### Search among point defects in crystals that contain magnesium by defect formation energy

Sought is the one among 10 point defects in crystals that contain magnesium whose defect formation energy equals 5.8 eV within 0.2 eV. Each candidate is calculated in turn with LDA using Quantum ESPRESSO 7.5.

For each candidate, earlier calculations provide the maximum shift of a host atom:

\begin{tabular}{lrrr}
\hline
candidate & crystal structure & defect & max. shift of a host atom (Å) \\
\hline
CaMg3O8 & R-3 & Ca-on-Mg antisite, cell of 24 atoms & 0.45 \\
Mg3Zn5O8 & Amm2 & Mg vacancy (site 2 of 2), cell of 31 atoms & 0.30 \\
MgGePb2N4 & I-4 & Ge vacancy, cell of 31 atoms & 0.33 \\
MgGaInO4 & R3m & Ga interstitial, cell of 29 atoms & 1.15 \\
MgZn4CdO6 & P3m1 & Zn vacancy (site 3 of 4), cell of 35 atoms & 0.26 \\
MgGa2O4 & spinel & H interstitial, cell of 29 atoms & 0.31 \\
MgO2 & Pa-3 & Mg vacancy, cell of 23 atoms & 0.11 \\
MgZnO2 & R-3m & Mg vacancy, cell of 27 atoms & 0.18 \\
MgZn3Cd2O6 & P3m1 & Zn vacancy (site 1 of 3), cell of 35 atoms & 0.37 \\
Mg2ZnO3 & P-3m1 & O vacancy (next to 6 Mg), +1.2\% biaxial strain in the (0001) plane, cell of 23 atoms & 0.02 \\
\hline
\end{tabular}

Among point defects in crystals that contain magnesium, a larger maximum shift of a host atom has mostly gone with a lower defect formation energy in earlier results, and the search uses this as a guide. The search begins with the Mg vacancy in MgZnO2, which gives 7.5 eV. For the Zn vacancy in MgZn3Cd2O6, chosen for its larger maximum shift of a host atom of 0.37 Å after a result that was too high, the calculation gives 5.9 eV. The target of 5.8 eV is met within the tolerance by this crystal, and no further candidates are needed.